A change in volume per atom of 1.9 %, within 0.2 %, is the target. The 12 candidates are point defects in crystals that contain tellurium, and each is calculated individually with CHGNet 0.3.0 in the chgnet package.

Earlier calculations provide the distance to the site's neighbours of the candidates. The following table summarises them.

| candidate | crystal structure | defect | mean distance to neighbours (Å) |
|---|---|---|---|
| CuTe2 | Pa-3 | Ag-doped, cell of 24 atoms | 2.9427 |
| Mg3Cd5Te8 | Amm2 | Hg-doped, cell of 32 atoms | 2.9049 |
| LiTeH | Pmc2_1 | 25% P | 1.4455 |
| AgInTe2 | I-42d | As-doped, cell of 32 atoms | 2.6083 |
| Sn4Te2SeS5 | Cm | 25% I | 3.3369 |
| ZnCu2GeTe4 | I-4 | 25% Co, +0.8% biaxial strain in the (001) plane | 2.4248 |
| ZnAg2SiTe4 | I-4 | Ga-doped, cell of 40 atoms | 2.6644 |
| Cd4TeSe3 | Pmm2 | 12.5% Al | 2.3988 |
| ZnTe | zinc blende | Nb-doped, cell of 32 atoms | 2.6482 |
| Cd2TeS | P3m1 | 11.1% Sb, +3% biaxial strain in the (0001) plane | 2.8091 |
| Zn5HgTeS5 | P3m1 | Li-doped, cell of 36 atoms | 2.4246 |
| MgTe | wurtzite | Sb-doped, cell of 36 atoms | 2.7365 |

For point defects in crystals that contain tellurium, earlier results link distance to the site's neighbours and change in volume per atom. Those with a larger distance to the site's neighbours mostly have a larger change in volume per atom. This relation guides the choice.

Sb-doped MgTe is calculated first. The result is −0.1 %. Since the result is too low, Ag-doped CuTe2 is chosen next for its larger distance to the site's neighbours of 2.9427 Å. It yields 2.5 %. A straight line through the last two points indicates a distance to the site's neighbours of about 2.8951 Å, and Hg-doped Mg3Cd5Te8, whose distance to the site's neighbours of 2.9049 Å is the nearest among the rest, returns 0.1 %. The search ended after three runs without a match. The results so far and the rule that guided the search place the wanted crystal at a distance to the site's neighbours between 2.9049 Å and 2.9427 Å. None of the untried candidates has a distance to the site's neighbours in that interval. The closest result was that of Ag-doped CuTe2, at 2.5 %.